The search covers 15 point defects in crystals that contain tungsten. The goal is a change in volume per atom within 0.10 % of 0.90 %, computed with rev-vdW-DF2 in VASP for one candidate after another. The table lists the distance to the site's neighbours of each candidate, taken from earlier calculations.

| candidate | crystal structure | defect | mean distance to neighbours (Å) |
|---|---|---|---|
| WMoSe3S | P3m1 | Te-doped, cell of 24 atoms | 2.714 |
| WMo2Te6 | P3m1 | Fe-doped, cell of 36 atoms | 2.655 |
| WMoS4 | P-6m2 | V-doped, cell of 24 atoms | 2.355 |
| WMoTe4 | P-6m2 | Bi-doped, −1.6% biaxial strain in the (0001) plane, cell of 24 atoms | 3.069 |
| TaWS4 | P-6m2 | P-doped, cell of 24 atoms | 2.461 |
| NbW3Se6S2 | P3m1 | P-doped, cell of 36 atoms | 2.423 |
| W2Te3S | P3m1 | Sb-doped, cell of 24 atoms | 2.751 |
| WMoTe3Se | P-3m1 | Bi-doped, cell of 36 atoms | 2.884 |
| ZrWTe2Se2 | P3m1 | Ga-doped, cell of 24 atoms | 2.767 |
| NbWSe4 | P-3m1 | Cr-doped, cell of 36 atoms | 2.481 |
| NbWTeSe3 | P3m1 | As-doped, −1% biaxial strain in the (0001) plane, cell of 24 atoms | 2.537 |
| NbW2MoS8 | Pmm2 | Fe-doped, cell of 24 atoms | 2.344 |
| WMoTe2S2 | P3m1 | As-doped, cell of 24 atoms | 2.541 |
| W2TeSe3 | P3m1 | 16.7% Sb | 2.806 |
| WMoTe3S | P3m1 | Nb-doped, cell of 24 atoms | 2.633 |

In earlier results on point defects in crystals that contain tungsten, the change in volume per atom was mostly larger for those with a larger distance to the site's neighbours. This trend guides the choice. We begin with As-doped NbWTeSe3. Its change in volume per atom comes out as -0.95 %. The last result is below the target, so Ga-doped ZrWTe2Se2 follows, whose distance to the site's neighbours of 2.767 Å is larger. It yields 1.27 %. A straight line through the last two results puts the target at a distance to the site's neighbours of about 2.729 Å. Of the remaining candidates, Te-doped WMoSe3S comes nearest (2.714 Å) and gives 1.63 %. Contrary to what its distance to the site's neighbours suggests, the value for Te-doped WMoSe3S moved away from the target. Factors other than the distance to the site's neighbours matter, and the search goes on. Since the value exceeds the target, we pick Nb-doped WMoTe3S, with a smaller distance to the site's neighbours of 2.633 Å. Its result is 0.86 %. This is the crystal the search was looking for. It took four runs.